Searching crystals that contain sulfur for a given density

We search 13 crystals that contain sulfur for a density of 5.190 g/cm³, within 0.200 g/cm³. The calculations use PET-MAD-S 1.6+D3(BJ) in UPET. One candidate is done at a time. The mean atomic mass is known for all of them. It is listed below.

\begin{tabular}{lrr}
\hline
candidate & structure & mean atomic mass (u) \\
\hline
Pt2SnSe4S2 & C2 & 98.8 \\
Bi2TeSeS & C2/m & 131.3 \\
K5CuS3 & P-62m & 39.5 \\
AlIn7S8 & Cm & 68.0 \\
HgSO4 & F-43m & 49.4 \\
Sr2ZnS3 & Pnma & 56.1 \\
Cd4Se3S & P-43m & 89.8 \\
ZrHf3Se2S6 & Pm & 81.4 \\
Cd4SeS3 & Cm & 78.1 \\
Bi2S2O & P4/nmm & 99.6 \\
PtSn3S8 & P-3m1 & 67.3 \\
AlGaIn2S6 & P-6m2 & 51.9 \\
BeS & P-3m1 & 20.5 \\
\hline
\end{tabular}

Earlier data on crystals that contain sulfur help here. Those with a higher mean atomic mass tend to have a higher density. So the mean atomic mass points to the next candidate. First candidate: BeS, giving 2.186 g/cm³. The value falls short. The choice moves to a higher mean atomic mass: AlIn7S8, at 68.0 u. It gives 4.392 g/cm³. By a linear estimate the target lies at a mean atomic mass near 85.2 u. Among those left, ZrHf3Se2S6 is closest (81.4 u). Its result: 5.839 g/cm³. The last two results define a straight line. It meets the target near a mean atomic mass of 75.4 u. Closest left: Cd4SeS3, at 78.1 u, giving 5.033 g/cm³. That is close enough to 5.190 g/cm³. This crystal is the answer.